## Ca2P (R-3m): thickness of a film with (11-20) faces required for a target mean nearest-neighbour distance

At which thickness of a film with (11-20) faces does the mean nearest-neighbour distance of Ca2P (R-3m) come to 2.747 Å, within 0.002 Å? This is determined with PBE in GPAW. Calculations are available only at 6.2, 10.4, 14.6 and 18.7 Å.

The calculation at 10.4 Å comes first and gives 2.768 Å. This is too high, and one run does not show which way to go, so a second run is made at 18.7 Å. It gives 2.797 Å. The last step went the wrong way, so the next run is at 6.2 Å, on the other side. It gives 2.748 Å. This is within tolerance of the target, and the search ends.

The table below gives every run in chronological order.

```
thickness (Å)  mean nearest-neighbour distance (Å)
10.4                                         2.768
18.7                                         2.797
6.2                                          2.748
```